Among 14 crystals that contain molybdenum, one with a volume per atom within 0.20 Å³ of 16.14 Å³ is sought. Calculations are performed with PET-OMat-S in UPET 0.3.1 for a single candidate at a time. The mean atomic mass of each candidate is already known and is listed below.

```
candidate    structure  mean atomic mass (u)
Zr2HfMoO8         Pmm2                 48.74
TaW2Mo            C2/m                161.15
Ga4Mo             Immm                 74.97
TaMoO4            Cmmm                 56.82
CoNiMo6           Pm-3                 86.67
WMoN2            P-3m1                 76.95
HfTi2MoO8         Cmm2                 41.51
TaAgIrMo          Pmm2                144.25
Ta3Mo3Si2C4       P3m1                 77.91
Ru6WMo           P-6m2                110.78
Zr4Fe3Mo5         C2/m                 84.35
WMo               Cmme                139.90
TiTaNbMo3         Cmm2                101.60
NbWMo2            Imm2                117.16
```

The choice of candidates is guided by earlier results for crystals that contain molybdenum, in which a higher mean atomic mass mostly accompanies a larger volume per atom.

1. TaW2Mo is calculated first. Its volume per atom is 16.50 Å³.
2. Since the result is too high, the search moves to a lower mean atomic mass. The candidate TaAgIrMo, whose mean atomic mass is 144.25 u, gives 16.14 Å³.

The target is met by TaAgIrMo, whose calculated value is 16.14 Å³.